### Finding a wanted substitution energy among tin-doped crystals

Among 10 tin-doped crystals, I wanted to find one with a substitution energy of 0.39 eV, allowing 0.07 eV. Rather than calculating all of them, I computed the substitution energy with PET-OMAD-S+D3(BJ) in UPET for one candidate after another.

Earlier calculations provide the change in volume per atom of every candidate, and I collect them here.

```
candidate   crystal structure                      defect  change in volume (%)
SiC                       R3m  Sn-doped, cell of 40 atoms                 2.393
In5As4P                   R3m  Sn-doped, cell of 30 atoms                 0.292
GaInCu2O4               P-3m1  Sn-doped, cell of 32 atoms                 2.849
SiGeO4                P-42_1m  Sn-doped, cell of 24 atoms                 3.859
Ga3InCu4O8               P2/m  Sn-doped, cell of 32 atoms                 2.886
Al5GaSb6                 P3m1  Sn-doped, cell of 36 atoms                 0.947
In2SbP                  P-4m2  Sn-doped, cell of 32 atoms                -0.017
Ga3As2P                  P3m1  Sn-doped, cell of 24 atoms                 3.048
Sc4In3N7                 C2/m  Sn-doped, cell of 28 atoms                -0.219
BiSb5Te6                 P3m1  Sn-doped, cell of 36 atoms                 0.017
```

For tin-doped crystals, previous results indicate that the substitution energy is mostly higher when the change in volume per atom is larger. This tells me which candidate to take next. The first candidate is Sn-doped BiSb5Te6, with a substitution energy of -0.45 eV. Too low. The next choice is therefore Sn-doped Al5GaSb6, with a larger change in volume per atom of 0.947 %. Its result is 0.35 eV. This is the crystal I was looking for, so the search ends here, after two runs.